Target: a bulk modulus of 124.6 GPa ± 6.0 GPa. Candidates: 13 crystals of space group P4/mmm that contain gold. Method: MACE-MPA-0, MACE 0.3.16, one candidate per run. Values of mean nearest-neighbour distance from earlier calculations are given for all candidates in the table below.

```
candidate  mean nearest-neighbour distance (Å)
Cs2AuAsI6                               3.1468
GaAu5P                                  2.7154
Ni2AuSn                                 2.7109
Cs2YAuI6                                3.2053
KNaAu2                                  3.1323
Ca2ScAuO4                               2.2216
Mn6InAuC2                               2.1521
Fe6AuPt                                 2.6439
Cs2GaAuI6                               3.1481
FeAuPd6                                 2.7449
GaAuTeSe                                2.8468
Zn2NiAu                                 2.6845
FeAuPt2                                 2.7905
```

Earlier results for crystals of space group P4/mmm that contain gold show that those with a larger mean nearest-neighbour distance mostly have a lower bulk modulus. This guides the choice of candidates.

The first candidate is Cs2GaAuI6, and its bulk modulus comes out at 17.3 GPa. This is too low, so a crystal with a smaller mean nearest-neighbour distance is taken next: Zn2NiAu, with 2.6845 Å. It gives 128.2 GPa. The crystal sought has thus been found, and the search is complete.